This memo reports a search for the pressure at which CdSnO2 (P4mm) has a lattice parameter a of 3.905 Å, to within 0.002 Å. All runs use PBE+D3(BJ) in GPAW. Only the following settings can be checked: 0, 0.5, 1 and 2 GPa.

Starting at 1 GPa yields 3.917 Å.

So far the value is too high, and pressure usually shortens the lattice parameters. On that basis 2 GPa is next. Outcome: 3.905 Å.

Since this is within tolerance, the search ends after two runs.